## The density of crystals of space group Cmc2_1: a search for a given value

Which of 9 crystals of space group Cmc2_1 has a density of 5.564 g/cm³, within 0.100 g/cm³, is examined here with SevenNet-l3i5 in SevenNet 0.13.0, the density being calculated for one candidate at a time. Each candidate's mean atomic mass, already known, is given in the table below.

| candidate | mean atomic mass (u) |
|---|---|
| Si2N2O | 20.04 |
| Na2NiO2 | 27.33 |
| BaSrHgP2 | 97.50 |
| SiC | 20.05 |
| Zn2CdO3 | 48.53 |
| Si2P2O | 26.82 |
| Si2As2O | 44.40 |
| SiGe | 50.36 |
| MgZn2O3 | 33.84 |

Earlier results for crystals of space group Cmc2_1 show that those with a higher mean atomic mass mostly have a higher density. This trend was used to guide the choice of candidates.

The search is begun with SiGe, giving 3.527 g/cm³.

To raise the result, a crystal with a higher mean atomic mass is selected: BaSrHgP2 (97.50 u). Its calculation yields 5.571 g/cm³.

This crystal is therefore the one that was sought, and the search was concluded after two runs.